Which of 13 crystals that contain gallium has an elastic constant C12 of 46.8 GPa, to within 4.0 GPa? The elastic constant C12 is calculated with MACE-MPA-0 in MACE, one candidate at a time. We begin with the volume per atom of each candidate, known from previous calculations and set out below.

```
candidate     structure  volume per atom (Å³)
Ga3In2N5            R3m                  13.4
Ga3InSb4            R3m                  31.4
Y2ScGaN4           R-3m                  12.6
Al5GaP3N3          P3m1                  15.2
Al4GaSb2As3         R3m                  25.8
Sc3ZnGaCdO8         R3m                  12.5
Sc2GaInS6         P-6m2                  22.3
AlGaIn2N4         P-42m                  13.3
CaGa5             F-43m                  20.3
Al6GaBAs8          P3m1                  22.5
Zn3Ga2O6            R3m                  11.6
AlGa8Ni6            R-3                  14.1
MgAlGa3CdSe8        R3m                  23.5
```

Among crystals that contain gallium, a larger volume per atom has mostly gone with a lower elastic constant C12 in earlier results, and this guides which candidate to try.

We begin with Sc3ZnGaCdO8, and its elastic constant C12 is found to be 114.4 GPa. To bring the value down, we move to MgAlGa3CdSe8, whose volume per atom of 23.5 Å³ is larger. Its result is 46.4 GPa. This is the crystal that meets the target of 46.8 GPa, and we stop after two runs.